### Finding the pressure at which MnGeO3 (R3c) reaches a given volume per atom

The task is to find the pressure that brings the volume per atom of MnGeO3 (R3c) to 9.76 Å³, within 0.02 Å³. Each run is a calculation with PBEsol in GPAW. Calculations are available only at the following settings: 0, 2.5, 5, 7.5 and 10 GPa.

The first setting is 10 GPa. It gives 9.54 Å³. So far the result is too low. It is known that pressure lowers the volume per atom. The search therefore moves to 7.5 GPa. The value there is 9.64 Å³.

A linear estimate from the last two results points to about 4.5 GPa. We take the closest setting, 5 GPa, and obtain 9.75 Å³. The target of 9.76 Å³ is thus met. The search required three runs.